A worked search: the band gap of crystals that contain indium

Which of 10 crystals that contain indium had a band gap of 1.14 eV, within 0.04 eV? To find out, we calculated the band gap of one candidate at a time, using WC in Elk. The structures used here came from an earlier relaxation with r2SCAN.

We already had the mean atomic mass of all candidates, as shown in the table below.

```
candidate  structure  mean atomic mass (u)
In5SbAs4       I-4m2                   100
In2BrCl         Amm2                    86
AlInAsP          R3m                    62
In2BiAs        P-4m2                   128
InN         wurtzite                    64
Al2InAsP2       Imm2                    51
In4SbAs2P      P-42m                    95
InSb       rock salt                   118
InBr            Cmcm                    97
Al2InSbP2       Imm2                    59
```

Among crystals that contain indium, a higher mean atomic mass had mostly gone together with a smaller band gap in earlier results. This pattern helped us decide which candidate to try. The first candidate was AlInAsP, and its band gap came out as 1.08 eV. The result was below the target. We therefore picked Al2InSbP2, with a lower mean atomic mass of 59 u, and got 0.25 eV. The result for Al2InSbP2 moved away from the target, against the rule of thumb. So the mean atomic mass was not all that mattered. We continued the search. Since the value was too low, the next candidate needed a lower mean atomic mass. We took Al2InAsP2 (51 u), which gave 1.13 eV. Its result fell within the tolerance of the target, and we ended the search after three runs.